We are looking among 12 films that contain aluminium for one with an electron affinity of 2.729 eV, give or take 0.070 eV. Each candidate is calculated separately with LDA in CP2K. The atoms sit where a prior PBEsol relaxation put them.

Earlier calculations give the band gap of each candidate. The table below lists them.

\begin{tabular}{lrrr}
\hline
candidate & crystal structure & film & band gap (eV) \\
\hline
Al3In2As5(100) & Imm2 & 4.1 Å & 1.744 \\
ScAlCu2O4(010) & C2/m & 7.6 Å & 1.949 \\
AlGaInAs3(010) & Imm2 & 4.1 Å & 1.327 \\
Al2B3P5(010) & Cm & 3.4 Å & 1.487 \\
Y2ScAlO6(11-20) & R-3 & 10.9 Å & 3.651 \\
YAl2N3(110) & Cmc2\_1 & 10.0 Å & 2.091 \\
Al2Ga2InAs5(11-20) & R3m & 4.1 Å & 1.657 \\
Al2GaAs3(100) & I-4m2 & 6.0 Å & 0.238 \\
Al3InN4(010) & Cm & 4.8 Å & 1.117 \\
Ga3AlAs4(11-20) & R3m & 4.0 Å & 1.599 \\
AlGa2As2P(11-20) & P3m1 & 4.0 Å & 1.719 \\
ScAlGaN3(110) & I4mm & 6.5 Å & 1.490 \\
\hline
\end{tabular}

Among films that contain aluminium, a larger band gap has mostly gone with a smaller electron affinity in earlier results. That guides which candidate we try.

1. The first calculation, for Al2Ga2InAs5(11-20), gives an electron affinity of 3.766 eV.
2. Too high, which points to a larger band gap. YAl2N3(110), at 2.091 eV, gives 1.946 eV.
3. Drawing a line through the last two points, the target sits near a band gap of 1.904 eV. ScAlCu2O4(010) comes closest with 1.949 eV and gives 2.746 eV.

That matches the target 2.729 eV within the tolerance, so this is the crystal we wanted.